The aim of this search is to identify, among 11 crystals of space group P4/mmm, one whose volume per atom equals 13.827 Å³ to within 0.600 Å³. Each candidate was calculated individually with UPET at the PET-OMat-S level.

The table below lists the candidates together with their mean atomic mass, which is known in advance.

```
candidate   mean atomic mass (u)
ZnCu                       64.46
LaPd2As2                  100.32
BaTi2PbS6                  63.26
HfNbRu4Si4                 78.80
La2ZnPd                   112.41
WMo3                      117.92
Zn3Ni2Cu                   62.85
Sn3PbSe2S2                 98.17
ZrAlC2                     35.56
AgBiSe2                   118.70
ZrVCN                      42.05
```

Previous results for crystals of space group P4/mmm show a general tendency for the volume per atom to be larger when the mean atomic mass is higher, and candidates were chosen with this in mind.

The first calculation, for Zn3Ni2Cu, yields a volume per atom of 12.335 Å³. Being below the target, this result points to a higher mean atomic mass. ZnCu, with 64.46 u, was therefore calculated next and gives 12.955 Å³. The value lies below the target. The next candidate, Sn3PbSe2S2, has a higher mean atomic mass of 98.17 u and yields 27.023 Å³. This is too high, so a crystal with a lower mean atomic mass was chosen next: HfNbRu4Si4, with a mean atomic mass of 78.80 u. It gives 15.330 Å³. Although the rule guiding the search, combined with the results of four runs, indicates that the desired crystal should have a mean atomic mass of between 64.46 u and 78.80 u, none of the candidates still to be tried lies in that range, and the search therefore ends here. The value closest to the target of 13.827 Å³ was 12.955 Å³, for ZnCu.